## Strain along [0001] under uniaxial stress as a control parameter for the minimum optical phonon frequency of Al2O3 (R-3)

The question addressed here is the strain along [0001] under uniaxial stress needed for the minimum optical phonon frequency of Al2O3 (R-3) to reach 272.5 cm⁻¹ within 0.6 cm⁻¹. It is answered by PBE+D3(BJ) calculations run in the unnamed plane-wave code. Calculations are available only at -1, 0, +1 and +2 %.

Beginning at 0 %, the calculation returns 271.5 cm⁻¹.

Since the result is too low and its dependence on the setting is not yet known, a second run follows at -1 %. It yields 274.3 cm⁻¹. The neighbouring settings -1 % and 0 % give results on either side of 272.5 cm⁻¹, both outside the tolerance. No setting in the search satisfies it. The best available is 0 %, with 271.5 cm⁻¹, while a linear estimate puts the target at about -0.4 %.